We search 10 films with (10-11) faces for one with a surface energy of 0.436 J/m², within 0.090 J/m². Each candidate is calculated separately with PET-OMAD-S in UPET.

For each candidate, the mean nearest-neighbour distance is known from earlier calculations:

```
candidate           crystal structure    film  mean nearest-neighbour distance (Å)
GeSb2Te4(10-11)                  R-3m   3.7 Å                               2.8578
SiC4(10-11)                      R-3m   4.8 Å                               1.5207
TiO2(10-11)                    P3_121   3.9 Å                               1.8626
Y2C(10-11)                       R-3m  12.2 Å                               2.3923
GeSb2Te2Se2(10-11)               R-3m  11.0 Å                               2.7272
Pt3Te4(10-11)                    R-3m   3.4 Å                               2.5809
Fe(10-11)                         hcp  11.2 Å                               2.3339
AlCoO3(10-11)                     R-3   7.9 Å                               1.8075
CdIr4(10-11)                     R-3m   7.1 Å                               2.6120
Li3Al2(10-11)                    R-3m  11.1 Å                               2.7126
```

We use a trend from earlier results for films with (10-11) faces: where the mean nearest-neighbour distance is larger, the surface energy is mostly lower.

For Pt3Te4(10-11), the first candidate, the surface energy is 0.614 J/m².

This is too high, so we pick a crystal with a larger mean nearest-neighbour distance: CdIr4(10-11), at 2.6120 Å. It gives 2.320 J/m².

The result for CdIr4(10-11) moved away from the target, against the rule of thumb. So the mean nearest-neighbour distance is not all that counts. We continue. Since the result is too high, the next candidate has a larger mean nearest-neighbour distance: GeSb2Te4(10-11), at 2.8578 Å, giving 0.413 J/m².

This crystal is the one we were looking for.